**Strain along [100] under uniaxial stress as a means of setting the mean nearest-neighbour distance of Sr2TaFeO6 (P4/mmm)**

Using VASP 6.6.1 and r2SCAN, a series of runs was performed on Sr2TaFeO6 (P4/mmm) to locate the strain along [100] under uniaxial stress at which its mean nearest-neighbour distance equals 2.1096 Å within 0.0003 Å. The setting may take the values -1.6, -0.8, 0, +0.8 and +1.6 % and no others.

A first calculation at 0 % gives a value of 2.1084 Å. So far the value is too low. It is known that stretching a crystal usually moves its atoms apart. The search therefore continues with +0.8 %, and the result is 2.1089 Å.

Fitting a straight line to the two most recent points suggests about +1.92 %. The closest setting that can be used is +1.6 %, where the result is 2.1097 Å. This result is close enough to the target, within the stated tolerance, and the search ends at this point.